### Shear strain between [110] and [001] as a means of setting the mean nearest-neighbour distance of BaCaTi2O6 (P4/mmm)

At what shear strain between [110] and [001] does the mean nearest-neighbour distance of BaCaTi2O6 (P4/mmm) reach 2.1012 Å, within 0.0020 Å? We answer this with CHGNet 0.3.0 calculations in the chgnet package. Runs are limited to 0, +1.8, +3.6 and +5.4 %, and no intermediate settings are available.

At +3.6 %, the starting point, the result is 2.0896 Å. The value falls short of the target. Since one run alone does not indicate the direction, we try +5.4 % next and obtain 2.0838 Å. The last two results define a straight line that meets the target at about 0.0 %. At 0 %, the nearest setting available, the value is 2.1239 Å. The target lies between the results at 0 % and +3.6 %, so the next run is at +1.8 %, between them. It gives 2.0999 Å. With this, the target of 2.1012 Å is met within the tolerance, and the search stops here.